**Matching a desired minimum direct gap within crystals of space group Cm**

Which of 11 crystals of space group Cm has a minimum direct gap of 1.177 eV, within 0.100 eV? To answer this, the minimum direct gap is calculated candidate by candidate at the LDA level using SIESTA 5.4.2. The calculations employ structures relaxed in advance with PBEsol.

Known values of the mean atomic mass for all candidates are summarised as follows.

```json
[
  {"candidate": "Si9Ge", "mean atomic mass (u)": 32.5},
  {"candidate": "AlGaIn2As3P", "mean atomic mass (u)": 72.8},
  {"candidate": "Sc2SiGeO7", "mean atomic mass (u)": 27.5},
  {"candidate": "Mg5CdO6", "mean atomic mass (u)": 27.5},
  {"candidate": "Zn5CdO6", "mean atomic mass (u)": 44.6},
  {"candidate": "ZnCd2HgS4", "mean atomic mass (u)": 77.4},
  {"candidate": "Mg5SnO6", "mean atomic mass (u)": 28.0},
  {"candidate": "Cd3HgTe4", "mean atomic mass (u)": 131.0},
  {"candidate": "Sc3Al2InN6", "mean atomic mass (u)": 32.3},
  {"candidate": "Si7Ge5", "mean atomic mass (u)": 46.6},
  {"candidate": "Mg2Al3GaO8", "mean atomic mass (u)": 23.4}
]
```

Earlier results for crystals of space group Cm indicate that those with a higher mean atomic mass mostly have a smaller minimum direct gap, and this trend guides the choice of candidates. AlGaIn2As3P is calculated first and gives 0.403 eV. The result is below the target, so Si7Ge5, with a lower mean atomic mass of 46.6 u, is calculated next and gives 0.394 eV. For Si7Ge5, the value departed from the target rather than approaching it, which shows that the mean atomic mass is not the sole factor. Further candidates are considered. Since the result lies below the target, the next candidate should have a lower mean atomic mass. The choice is Mg5SnO6 (28.0 u), giving 2.120 eV. The last two results, joined by a straight line, point to a mean atomic mass of about 38.2 u. Among the candidates left, Si9Ge is nearest, with 32.5 u, and gives 0.849 eV. With the value too low, a lower mean atomic mass is sought, and Sc3Al2InN6 (32.3 u) is selected. It returns 1.142 eV. The result agrees with 1.177 eV within the tolerance, so this crystal is the one sought.